## Finding the share of Ge replaced by C that gives Si3Ge2Sn (Cm) a chosen volume per atom

The aim is to find the share of Ge replaced by C at which Si3Ge2Sn (Cm) has a volume per atom of 18.85 Å³, to within 0.40 Å³. Each trial setting is calculated with r2SCAN using VASP. Runs are available at 0, 25, 50, 75 and 100 % and at no other settings.

The search opens with a run at 0 %, which gives 23.18 Å³. With the first run at a limit of the range and its value too high, the remaining choices all lie on one side. The run at 25 % yields 21.03 Å³. At 50 %, the available setting closest to the linear estimate of 50 % from the last two runs, the result is 18.92 Å³. With this result inside the tolerance, we stop after three runs.